At which share of Al replaced by Sc does the lattice parameter c of LaYAl2O6 (I-42m) come to 8.0276 Å, within 0.0200 Å? We determine this with MACE-MPA-0 in MACE. Only the settings 0, 25, 50, 75 and 100 % are open to calculation.

At 100 %, the first run yields 8.0762 Å. A first result above the target at the outermost setting leaves only one direction open. The search therefore turns to 75 % and finds 7.9737 Å. The search ends without a match. Between 75 % and 100 % the results pass 8.0276 Å, but neither is close enough. The best of them is 100 %, which gives 8.0762 Å. Interpolating linearly between the two results gives roughly 88 % for the target.